Among 9 crystals that contain hydrogen, I searched for one whose effective hole mass equals 0.988 mₑ to within 0.030 mₑ, using PBEsol calculations in FLEUR, one candidate at a time. The structures used here are those obtained from an earlier relaxation with r2SCAN.

Earlier calculations provide the band gap for each candidate, as listed in the following table.

| candidate | band gap (eV) |
|---|---|
| La2HSeSF (P3m1) | 1.8 |
| SrAlSnH (P3m1) | 0.6 |
| La2HS2F (P-6m2) | 1.9 |
| Li2HCl (R-3m) | 3.9 |
| Rb2CaH4 (I4/mmm) | 3.1 |
| Cd2HF3 (Pn-3m) | 2.6 |
| La2HSe2F (P-6m2) | 1.7 |
| PbHCl (P4/nmm) | 1.6 |
| Cd4H5F3 (P-43m) | 0.6 |

Among crystals that contain hydrogen, a larger band gap has mostly gone with a larger effective hole mass in earlier results, and I chose candidates accordingly. The first candidate is Cd4H5F3, whose effective hole mass comes out as 0.400 mₑ. To raise the result, I turned to La2HSeSF, which has a larger band gap of 1.8 eV. Its result is 1.214 mₑ. Linearly, the last two results suggest a band gap of roughly 1.5 eV. The nearest remaining candidate, PbHCl (1.6 eV), gives 0.400 mₑ. Drawing a straight line through the two most recent results gives a band gap of roughly 1.7 eV. I therefore calculated La2HSe2F (1.7 eV), the nearest candidate left, and obtained 0.962 mₑ. With this result, the crystal meets the target value 0.988 mₑ, and no further candidates were needed.